Which of 11 films with (100) faces has a work function of 3.3 eV, to within 0.1 eV? We calculate the work function with PBEsol in GPAW, one candidate at a time. Below is the mean nearest-neighbour distance of each candidate, taken from earlier calculations.

| candidate | crystal structure | film | mean nearest-neighbour distance (Å) |
|---|---|---|---|
| BaMg2Pb2(100) | P4/nmm | 4.9 Å | 3.0473 |
| Pt2SiGe(100) | Pmn2_1 | 3.6 Å | 2.4443 |
| Cu2Sb(100) | P4/nmm | 7.9 Å | 2.5208 |
| SrPd2As2(100) | I4/mmm | 6.5 Å | 2.6093 |
| HfSi2(100) | Cmcm | 9.1 Å | 2.5234 |
| Co2NiCu(100) | I4/mmm | 5.1 Å | 2.4157 |
| LiZr(100) | P4/nmm | 4.5 Å | 2.9488 |
| ZrMoTe8(100) | P422 | 6.5 Å | 2.8133 |
| LiIr3(100) | Imm2 | 4.0 Å | 2.5168 |
| RuMoGe2(100) | P2_1 | 14.7 Å | 2.4659 |
| Ti2TaSi6(100) | – | 7 Å, Ta at the surface | 2.4628 |

A useful guide comes from earlier results for films with (100) faces. Those with a larger mean nearest-neighbour distance mostly have a smaller work function, so we pick candidates with this in mind. Starting with Co2NiCu(100), we obtain 4.8 eV. This is too high, so we turn to a crystal with a larger mean nearest-neighbour distance: LiZr(100), whose mean nearest-neighbour distance is 2.9488 Å. It gives 3.3 eV. This crystal meets the requirement, which completes the search.